Task: find the biaxial strain in the (001) plane at which the volume per atom of Ba2ScNbO6 (P4/mmm) reaches 14.142 Å³, within 0.030 Å³. Each run calculates the volume per atom with PET-OMat-S in UPET. Only the settings -3, -2, -1 and 0 % are available for runs.

The first run, at 0 %, gives 14.522 Å³.

The value is too high, and stretching a crystal usually gives it more volume. The next setting is therefore -2 %, with a result of 14.153 Å³.

This is within the tolerance, so the search ends.